Here is a search problem. For K2TaNbO6 (P4/mmm), at which pressure does the mean nearest-neighbour distance come to 2.151 Å within 0.001 Å? The runs use rev-vdW-DF2 in CP2K 2026.2. The available settings are limited to 0, 2, 4 and 8 GPa.

We start at 0 GPa. The result is 2.165 Å. So far the result is too high. Here it helps that pressure usually brings the atoms closer together. Following that, we move to 2 GPa, which gives 2.157 Å.

A straight line through the last two runs reaches the target at about 3.5 GPa. The nearest available setting is 4 GPa, and it gives 2.151 Å. This meets the target of 2.151 Å within the tolerance, which took three runs in all.